Here we have 16 crystals of two elements, and we want the one whose linear thermal expansion coefficient at 300 K is 4 ×10⁻⁶/K, within 1 ×10⁻⁶/K. We'll compute linear thermal expansion coefficient at 300 K candidate by candidate with PBEsol in VASP. From earlier calculations we already know the bulk modulus for every candidate. The table lists them.

| candidate | bulk modulus (GPa) |
|---|---|
| V3As (Pm-3n) | 212.9 |
| Cu2Sb (P4/nmm) | 109.8 |
| PtPb (NiAs type) | 111.9 |
| GaF3 (R-3c) | 39.9 |
| Na2Te (antifluorite) | 20.2 |
| LuB2 (P6/mmm) | 188.0 |
| CaNi2 (cubic Laves) | 103.9 |
| SrAs (P-62m) | 43.6 |
| BaH2 (fluorite) | 30.8 |
| Ta2Co (I4/mcm) | 241.0 |
| LuAl3 (Cu3Au type) | 86.0 |
| SrCd (CsCl type) | 28.2 |
| Rh2O3 (R-3c) | 257.2 |
| HfRu (CsCl type) | 216.6 |
| PtSi2 (fluorite) | 167.4 |
| WMo (CsCl type) | 303.3 |

Here's a helpful pattern: among crystals of two elements, the bulk modulus and the linear thermal expansion coefficient at 300 K tend to move in opposite directions. A higher bulk modulus mostly means a smaller linear thermal expansion coefficient at 300 K.

We start with Ta2Co, and its linear thermal expansion coefficient at 300 K comes out at 7 ×10⁻⁶/K. The value being too high, the search turns to WMo, which has a higher bulk modulus (303.3 GPa). Its calculated value is 5 ×10⁻⁶/K. This one meets the target of 4 ×10⁻⁶/K within the tolerance, which makes it the crystal we were after.